NbAl3 (I4/mmm): finding the right strain along [110] under uniaxial stress for a target uniaxial stress

We want the uniaxial stress of NbAl3 (I4/mmm) at -2.865 GPa, within 0.600 GPa, and need the strain along [110] under uniaxial stress that gets us there. Method: PBEsol, program: the unnamed code. The available settings are limited to -2, -1, +1 and +2 %, and the answer must be sought among these.

Run 1 at +2 % gives 5.724 GPa. -1 % is the next setting to try, since the current value is too high and more stretching needs more tensile stress. It comes out at -3.258 GPa. -1 % does it, with -3.258 GPa. That is two runs in total.